A search over biaxial strain in the (110) plane for a chosen strain normal to the plane of CsRbH2 (P4/mmm)

The aim was to find the biaxial strain in the (110) plane at which the strain normal to the plane of CsRbH2 (P4/mmm) reached 1.30 %, within 0.10 %. This was done with PBEsol calculations in VASP. Only the settings -2.4, -1.2, +1.2 and +2.4 % were available for the runs.

A first run was made at +1.2 % and gave -0.63 %.
The value so far was too low. Since a crystal that is stretched in a plane usually gets thinner across it, the next run used -1.2 %, which gave 0.62 %.
A straight line through the last two runs reached the target at about -2.5 %. The nearest available setting was -2.4 %, which gave 1.24 %.
The search was therefore finished, having reached 1.30 % within the tolerance.